Using PBE+D3(BJ) in VASP 6.6.1, we calculate the volume per atom of 13 crystals that contain germanium one at a time until we find one that reaches 23.3 Å³ within 0.7 Å³.

The table below lists the mean atomic mass of every candidate, which is known in advance.

```
candidate          mean atomic mass (u)
CdGeN2 (R3m)                         53
Ge2SnPb3P6 (P31m)                    89
GaTlGe2Te2 (R3m)                    112
GeSn2O2 (I-4m2)                      68
In2W2GeP (Amm2)                     117
GeO2 (I4/m)                          35
ScInGeS (P3m1)                       66
GePbAsP (R3m)                        96
GeSeS (P6_3mc)                       61
LaAlGe (I4_1md)                      80
GeSnSeS3 (Pm)                        61
HfNbGe2O8 (Pmm2)                     45
Hg2GeSnO5 (P3m1)                     75
```

Our choice is guided by earlier results for crystals that contain germanium, in which a higher mean atomic mass mostly went along with a larger volume per atom. Our first choice is GeO2, for which we obtain 11.7 Å³. As the last result is too low, we pick LaAlGe, whose mean atomic mass of 80 u is higher, and find 22.9 Å³. This crystal thus meets the target of 23.3 Å³ within the tolerance, and the search is complete after two runs.